Matching a target mean nearest-neighbour distance within crystals of three elements

Which of these 10 crystals of three elements has a mean nearest-neighbour distance of 2.08 Å, within 0.03 Å? I answered this with PET-OMAD-S calculations in UPET, one candidate after another. Below are the candidates with their known mean atomic mass.

```
candidate	mean atomic mass (u)
TiTa2C3 (P-3m1)	74.30
ZnWN2 (P6_3/mmc)	69.31
NbMoS3 (P2_1/m)	57.01
HfTi3Ge2 (I4mm)	77.89
Tl2SnSe3 (P-1)	127.40
ZrNbN2 (Pmm2)	53.04
ZrTiO4 (R-3m)	33.85
ZrTi3Si4 (Pmm2)	43.40
Cs3AuTe (P6_3/mmc)	144.66
Zn3GaN4 (P-43m)	40.24
```

Among crystals of three elements, a higher mean atomic mass has mostly gone with a larger mean nearest-neighbour distance in earlier results, so I let that guide which candidate to try.

I start with TiTa2C3, which gives 2.19 Å. The result is too high. Next is ZnWN2, whose mean atomic mass is lower at 69.31 u, and it gives 2.13 Å. Too high, so I move to a lower mean atomic mass and pick NbMoS3 (57.01 u). The result is 2.41 Å. The rule of thumb fails for NbMoS3: the result moved away from the target. Clearly the mean atomic mass is not all that matters. I keep searching. To bring the value down I go to a lower mean atomic mass: ZrTiO4 at 33.85 u gives 2.09 Å. That matches the target of 2.08 Å, so the search ends here after four runs.